Among 12 crystals of space group P4mm that contain niobium, which has a density of states near the Fermi level of 1.622 states/eV per atom? We accept a deviation of 0.020 states/eV per atom. The density of states near the Fermi level comes from PBEsol calculations in the unnamed plane-wave code, one candidate at a time.

We already know the volumes per atom from earlier calculations. They are:

| candidate | volume per atom (Å³) |
|---|---|
| HfTaNbRu3 | 15.8 |
| Nb2V2CN3 | 9.7 |
| ZrTaNbRu3 | 16.0 |
| TiTaNbRu3 | 15.1 |
| TiTaNb2 | 17.2 |
| Zr2Nb2CN | 14.8 |
| ZrTiNb2N4 | 10.6 |
| NbPtIrRu | 14.9 |
| NbAlPtRu | 14.7 |
| Zr2Nb2CN3 | 11.3 |
| NbAlRhMo | 15.2 |
| Nb2Cr2CN | 11.1 |

Earlier results for crystals of space group P4mm that contain niobium link the two properties: a larger volume per atom usually means a higher density of states near the Fermi level. We use this to choose.

First comes Zr2Nb2CN3, with a result of 0.344 states/eV per atom. The value is too low. Next comes ZrTaNbRu3, whose volume per atom is larger, at 16.0 Å³. It gives 0.904 states/eV per atom. That is too low. So we take a crystal with a larger volume per atom: TiTaNb2, at 17.2 Å³. It gives 1.613 states/eV per atom. That matches the target of 1.622 states/eV per atom. The search ends here.